Searching over pressure for a target volume per atom in KNaO (half-Heusler)

I looked for the pressure at which KNaO (half-Heusler) has a volume per atom of 15.3 Å³, allowing 0.2 Å³ either way, and used PBE in Quantum ESPRESSO for every run. The available settings are 0, 5, 10, 15 and 20 GPa. No runs are possible between or beyond these values.

My first run was at 0 GPa. It gave 19.0 Å³. The current value is too high. Pressure lowers the volume per atom, so I chose 10 GPa as the next setting. It gave 15.6 Å³.

The direction was right, but the step was too short, so the next run was at 20 GPa. It gave 14.0 Å³. The runs at 10 GPa and 20 GPa bracket the target. I tried 15 GPa, in between, and got 14.7 Å³. This search ended without a match. 10 GPa and 15 GPa are next to each other among the available settings, and their results enclose 15.3 Å³, yet both fall outside the tolerance. I record 10 GPa as the closest, with 15.6 Å³. Interpolating linearly between them puts the target at about 11.7 GPa.